Calculations with PBEsol in GPAW were made to find at which biaxial strain in the (0001) plane the density of MoB2 (P6/mmm) would come to 7.76 g/cm³, with a tolerance of 0.02 g/cm³. Calculations could be performed at -3, -2, -1 and 0 %, and at these settings alone.

Starting at 0 %, the calculation gave 7.55 g/cm³. Because stretching a crystal usually lowers its density, and the value up to this point was too low, -1 % was taken as the next setting. It yielded 7.62 g/cm³. The last two runs, joined by a straight line, pointed to about -3.0 %. The next run was therefore made at -3 %, the nearest setting available, and gave 7.79 g/cm³. The runs at -3 % and -1 % enclosed the target. The next setting, -2 %, was taken from between them and gave 7.70 g/cm³. -3 % and -2 % were neighbouring settings, and the target of 7.76 g/cm³ lay between their results, yet neither came within the tolerance. The closer was -3 %, with 7.79 g/cm³. A straight line between the two results reached the target at about -2.7 %.